The question is which of these 8 crystals of space group P4mm that contain oxygen has a volume per atom of 18.079 Å³, within 0.200 Å³. The volume per atom is calculated with PBE+D3(BJ) in Quantum ESPRESSO 7.5, one candidate at a time. Every candidate has a known mean atomic mass, shown in the following table.

```json
[
  {"candidate": "LiAsO2", "mean atomic mass (u)": 28.46},
  {"candidate": "MgSnO2", "mean atomic mass (u)": 43.75},
  {"candidate": "MgPbO2", "mean atomic mass (u)": 65.88},
  {"candidate": "GaCuO2", "mean atomic mass (u)": 41.32},
  {"candidate": "InBiO2", "mean atomic mass (u)": 88.95},
  {"candidate": "AgBiO2", "mean atomic mass (u)": 87.21},
  {"candidate": "MgGeO2", "mean atomic mass (u)": 32.23},
  {"candidate": "CuBiO2", "mean atomic mass (u)": 76.13}
]
```

Earlier results for crystals of space group P4mm that contain oxygen show that those with a higher mean atomic mass mostly have a larger volume per atom. That guides the choice of the next candidate. The search begins with AgBiO2, which gives 15.156 Å³. Too low. The next candidate is InBiO2, whose mean atomic mass is higher at 88.95 u, and it gives 18.054 Å³. That result is within the tolerance of the target, so this is the crystal the search was after.